## Finding the biaxial strain in the (0001) plane at which Sc3AlInN5 (R3m) reaches a chosen volume per atom

Here I looked for the biaxial strain in the (0001) plane that gives Sc3AlInN5 (R3m) a volume per atom of 10.777 Å³, allowing a deviation of 0.030 Å³. All runs used LDA in Quantum ESPRESSO. Keep in mind that we can only run the calculations at 0, +1.2, +2.4 and +3.6 %, so the answer has to be one of those settings.

I started at +2.4 %, which gives 10.981 Å³. The current result is too high, and stretching a crystal usually gives it more volume. Putting those two together, the next setting to try was +1.2 %. It gave 10.791 Å³. That is close enough to 10.777 Å³, so no further runs were needed.